The aim is to find the biaxial strain in the (010) plane at which AuSn4 (Ccce) has a density of 8.56 g/cm³ within 0.02 g/cm³, using PBE calculations in GPAW. Runs are available only at -0.8, 0, +0.8 and +1.6 %.

The search starts at +0.8 %, where the value is 8.50 g/cm³. The result so far is too low. Since stretching a crystal usually lowers its density, the next run uses -0.8 %, which gives 8.61 g/cm³. A linear estimate from the last two runs puts the target near -0.07 %. The closest setting available is 0 %, and it yields 8.53 g/cm³. No setting meets the target. The neighbours -0.8 % and 0 % bracket 8.56 g/cm³ without either falling within the tolerance. 0 % comes closest, at 8.53 g/cm³, and linear interpolation places the target near -0.30 %.